The aim was a pressure of 6.4 GPa for Ga2O3 (corundum), with a tolerance of 0.2 GPa, reached by varying the uniaxial strain along z. All runs were done in the unnamed code at the PBEsol level. Runs were available for -3, -2.25, -1.5 and -0.75 %, and only for these.

The search began at -0.75 %, which gave 1.6 GPa. It is known that stretching a crystal lowers the pressure in it. With the value too low, -2.25 % was chosen next and gave 4.8 GPa. The straight line through the last two points crossed the target at about -3.00 %. At -3 %, the nearest setting, the result was 6.5 GPa. This was within the tolerance, and the search ended after three runs.